I wanted to find which of 12 crystals of three elements has a band gap of 3.495 eV, within 0.100 eV, calculating the band gap for one candidate at a time with PW91 in VASP.

Below, each candidate is shown with its mean atomic mass, known in advance.

| candidate | mean atomic mass (u) |
|---|---|
| Pb2SO5 (C2/m) | 65.81 |
| TaNb3W4 (Cmmm) | 149.38 |
| TaTeS (F-43m) | 113.54 |
| GeSnO4 (Cmmm) | 42.56 |
| WMoC (R3m) | 97.27 |
| SrTiO3 (cubic perovskite) | 36.70 |
| InAlN2 (P-4m2) | 42.45 |
| VCo2Sn (Heusler) | 71.88 |
| Mn6AuIr (P-6m2) | 89.85 |
| MgTiO3 (R-3) | 24.03 |
| ScAlN2 (P-4m2) | 24.99 |
| ZnCdSe2 (P-4m2) | 83.93 |

To choose among the candidates, I rely on earlier results for crystals of three elements, which show that those with a higher mean atomic mass mostly have a smaller band gap.

I began with GeSnO4, whose band gap I calculated as 0.608 eV. Since the value falls short of the target, I took MgTiO3, whose mean atomic mass is lower at 24.03 u. The result was 3.483 eV. This is the crystal the search was meant to find, and no further candidates need checking.